The task is to find the biaxial strain in the (001) plane for which the volume per atom of K2SnBr6 (Fm-3m) equals 33.682 Å³, allowing 0.050 Å³. Runs are done with r2SCAN in VASP. We are restricted to -1.6, -0.8, 0, +0.8 and +1.6 %. Any other setting cannot be run.

Began at 0 % and got 33.417 Å³. +1.6 % next, because the value is too low and stretching a crystal usually gives it more volume. Result: 33.879 Å³. A straight line through the last two runs reaches the target at about +0.92 %. Nearest available setting is +0.8 %, which gives 33.655 Å³. This is close enough to 33.682 Å³, so the search ends here, after three runs.